**Biaxial strain in the (0001) plane as a control on the in-plane stress of TaNbAg2O6 (R3)**

The aim here is to find the biaxial strain in the (0001) plane at which TaNbAg2O6 (R3) attains an in-plane stress of 6.350 GPa, to within 0.800 GPa. The in-plane stress is computed with PET-MAD-S 1.6 in UPET. Calculations are available only at the following settings: -3, -1.5, +1.5 and +3 %.

A first calculation at −1.5 % gives a value of −4.119 GPa. The current value is too low, and the physics offers a clear guide here: more stretching needs more tensile stress. Following this, the search turns to +3 %, where the value is 6.599 GPa. The value falls within the tolerance, and the search stops here, having used two runs. Interpolated between the runs, the setting for exactly 6.350 GPa is about +2.90 %.